## Finding a crystal with a given minimum optical phonon frequency among crystals of space group P3m1 that contain phosphorus

Calculations with PET-OMat-S in UPET 0.3.1 are used to search 12 crystals of space group P3m1 that contain phosphorus. The target is a minimum optical phonon frequency of 40.0 cm⁻¹, with a tolerance of 5.0 cm⁻¹. One candidate is calculated at a time.

Earlier calculations give the bulk modulus for every candidate. The following table lists them.

| candidate | bulk modulus (GPa) |
|---|---|
| Al3Ga3SbP5 | 69.5 |
| AlIn5P6 | 61.5 |
| AlGaAuP3 | 78.8 |
| Ga3BiSbP | 45.7 |
| GaBPN | 148.4 |
| In6SbP5 | 52.1 |
| TaVMoP3 | 186.9 |
| Ta2CrMoP4 | 194.4 |
| Al4As3P | 68.7 |
| AlBPN | 154.6 |
| In8P3N5 | 84.3 |
| InBPN | 121.8 |

Earlier results for crystals of space group P3m1 that contain phosphorus show a pattern. Those with a higher bulk modulus mostly have a higher minimum optical phonon frequency. This guides the choice of candidates.

The starting candidate is GaBPN. The value obtained is 153.8 cm⁻¹. This is too high. The next candidate should have a lower bulk modulus. We take Ga3BiSbP, with a bulk modulus of 45.7 GPa. It gives 32.5 cm⁻¹. A straight line through the last two results puts the target at a bulk modulus of about 52.0 GPa. Of the remaining candidates, In6SbP5 comes nearest, at 52.1 GPa. It gives 27.4 cm⁻¹. Contrary to the guide, In6SbP5 took us further from the target. Evidently the bulk modulus does not decide everything. We go on. Since the value is too low, a crystal with a higher bulk modulus is chosen next. This is AlIn5P6, with 61.5 GPa, and it gives 35.3 cm⁻¹. With this result the target is met. The search ends here.